Goal: a formation energy of -0.5170 eV/atom ± 0.1000 eV/atom among 15 crystals of three elements. Candidates are calculated one by one (PBE, CP2K 2026.2).

Mean nearest-neighbour distance for each candidate, from earlier calculations:

| candidate | structure | mean nearest-neighbour distance (Å) |
|---|---|---|
| Ti5C2N3 | I4/mmm | 2.130 |
| Ta2ZnMo | Heusler | 2.787 |
| TaCu2Ru | P4/mmm | 2.613 |
| TaAlO4 | I-4m2 | 1.947 |
| MgSiSb2 | R3m | 2.653 |
| Si2GeC | P6_3mc | 2.053 |
| MnFeNi2 | P4/mmm | 2.526 |
| Ti3Al3Ru2 | Pmm2 | 2.630 |
| YGa3Pt | I-4m2 | 2.626 |
| Li6HgCl8 | Fm-3m | 2.635 |
| TiSnO4 | I-4m2 | 2.007 |
| CaAl4O7 | C2/c | 1.812 |
| TiAlMo | P3m1 | 2.800 |
| ZrWS2 | Pmm2 | 2.534 |
| LuMg6Sc | P-6m2 | 3.198 |

Among crystals of three elements, a larger mean nearest-neighbour distance has mostly gone with a higher formation energy in earlier results, and the choice follows this. The first candidate is YGa3Pt, with a formation energy of -0.6941 eV/atom. Below the target, so a larger mean nearest-neighbour distance is needed: MgSiSb2, at 2.653 Å, gives 0.0893 eV/atom. Above the target, so a smaller mean nearest-neighbour distance is needed: Ti3Al3Ru2, at 2.630 Å, gives -0.4785 eV/atom. Ti3Al3Ru2 meets the target with -0.4785 eV/atom, after three runs.